At which strain along [1-100] under uniaxial stress does the transverse strain of Ti2CN (R-3m) come to -0.242 %, within 0.050 %? This is determined below with PET-OMat-S in UPET 0.3.1. The settings considered here are restricted to -2.4, -1.2, +1.2 and +2.4 %.

A first calculation at +2.4 % gives -0.497 %. It is known that a crystal that is stretched in one direction usually shrinks across it. With the current value too low, the calculation was therefore repeated at +1.2 %, which yielded -0.256 %. This lies within the tolerance, and the search was concluded after two runs.